Using the unnamed code with PBEsol, we search for the strain along [001] under uniaxial stress at which the volume per atom of NiPdGe2 (Pmn2_1) equals 14.60 Å³ within 0.01 Å³. Calculations can only be run at the following settings: 0, +1.5, +3 and +4.5 %.

The first run, at 0 %, gives 14.54 Å³.

Our value is too low. It is known that stretching a crystal usually gives it more volume, so the search continues with +3 %. This gives 14.65 Å³.

From a straight line through the two most recent points, the target lies near +1.6 %. At +1.5 %, the nearest available setting, the result is 14.60 Å³.

The target of 14.60 Å³ is met within the tolerance, and the search ends here.